### Strain along [0001] under uniaxial stress as a route to a target transverse strain in Si3N4 (P6_3/m)

For Si3N4 (P6_3/m), the aim is a transverse strain of -0.15 %, within 0.03 %, and the strain along [0001] under uniaxial stress needed for it is sought through calculations with SevenNet-l3i5 in SevenNet. Runs could be performed at -1.6, -0.8, +0.8 and +1.6 % and at no other settings.

A first calculation at -0.8 % gives 0.15 %. The value so far was too high. Since a crystal that is stretched in one direction usually shrinks across it, the next run moved to +0.8 %, which gave -0.15 %. The result falls within the tolerance, which concluded the search.